Among 14 films that contain tellurium, we searched for one with an electron affinity of 3.31 eV, within 0.06 eV, calculating one candidate at a time with Quantum ESPRESSO at the PBEsol level.

Table entries below give the band gap of each candidate as known from earlier calculations.

```
candidate,crystal structure,film,band gap (eV)
KInTe2(101),I4/mcm,11.1 Å,1.185
CdPbTeSe(11-20),R3m,4.3 Å,1.464
Mg2Zn2Te3S(010),Cm,8.5 Å,2.233
RbAuTe(001),Pmma,21.6 Å,0.826
Pb2TeSe(100),C2/m,7.2 Å,0.257
CaPbTeS(11-20),–,"9 Å, S at the surface",1.467
Zn5TeSe3S(010),Imm2,4.0 Å,1.948
Bi3SbTe5Se(010),Cm,6.5 Å,0.699
SrGeTeO6(11-20),P312,7.6 Å,1.558
AuAsTe2(11-20),P3m1,4.7 Å,0.239
Mg4TeSe3(010),Cm,6.5 Å,2.647
MgZn2Te2Se(100),Imm2,6.4 Å,1.703
YTeF(100),P4/nmm,12.2 Å,0.795
Sb2Te2Se(010),C2/m,6.3 Å,0.267
```

For films that contain tellurium, earlier results indicate that the electron affinity is mostly smaller where the band gap is larger. We use this to guide the choice.

1. The first candidate is Mg2Zn2Te3S(010), with a calculated electron affinity of 3.41 eV.
2. Being too high, this led us to a candidate with a larger band gap, namely Mg4TeSe3(010) (2.647 eV), for which the calculation gives 3.29 eV.

As this value agrees with 3.31 eV within the tolerance, this is the crystal sought, and the search ends here.